For a set of 14 crystals that contain titanium, the task is to find one with a density of 4.594 g/cm³, within 0.200 g/cm³. Candidates are calculated one by one with PBEsol in GPAW 26.7.0. For every candidate, the mean atomic mass is known beforehand, as shown below.

| candidate | mean atomic mass (u) |
|---|---|
| ZrTi3O8 (Amm2) | 30.2 |
| TiTaC2 (C2/m) | 63.2 |
| KLaHfTiO6 (F-43m) | 50.0 |
| HfTiWC (P-6m2) | 105.6 |
| ZrTiO4 (Pmn2_1) | 33.8 |
| ZrTiVN (P-6m2) | 51.0 |
| Ti3Al4Ni2 (C222) | 41.0 |
| ZrHf2TiO8 (I-42m) | 52.0 |
| HfTiTaSi6 (P2) | 64.0 |
| Mg2ZrTiO6 (Fm-3m) | 28.4 |
| Mg2TiSnO6 (P4/mmm) | 31.1 |
| CsTiSeO (Pmm2) | 68.9 |
| HfTiF6 (Fm-3m) | 42.5 |
| Ti2Ta2Nb2C3 (C2/m) | 75.5 |

For crystals that contain titanium, earlier results show that a higher mean atomic mass mostly goes with a higher density, and the choice of candidates followed this trend.

Starting with ZrHf2TiO8, the calculated density is 7.995 g/cm³.

Too high, so a crystal with a lower mean atomic mass is tried: ZrTi3O8, at 30.2 u, which gives 4.667 g/cm³.

This crystal meets the target within the tolerance, which ended the search after two runs.